Searching crystals of space group C2/m for a target mean nearest-neighbour distance

Among 11 crystals of space group C2/m, the crystal with a mean nearest-neighbour distance of 1.9458 Å, within 0.0300 Å, was searched for by calculating candidates individually with MACE-MPA-0+D3(BJ) in MACE 0.3.16.

The following table gives the known mean atomic mass of each candidate.

| candidate | mean atomic mass (u) |
|---|---|
| GaAgCl4 | 53.2 |
| Na3GaO3 | 26.7 |
| GaTe | 98.7 |
| TaNbO5 | 50.6 |
| CuAsBr4 | 76.3 |
| ZnCd3O4 | 58.3 |
| Sc3Ga2N5 | 34.4 |
| ScInO3 | 41.6 |
| AlInCu2O4 | 41.6 |
| Zr3Se2S4 | 62.2 |
| SiSn3O8 | 42.7 |

For crystals of space group C2/m, previous calculations indicate that those with a higher mean atomic mass mostly also have a larger mean nearest-neighbour distance, and the next candidate was chosen on this basis. The first candidate, SiSn3O8, gave a mean nearest-neighbour distance of 1.9068 Å. The result lies below the target. The next candidate, TaNbO5, has a higher mean atomic mass (50.6 u) and gave 1.9464 Å. As the value lies within the tolerance, this is the crystal sought, found after two runs.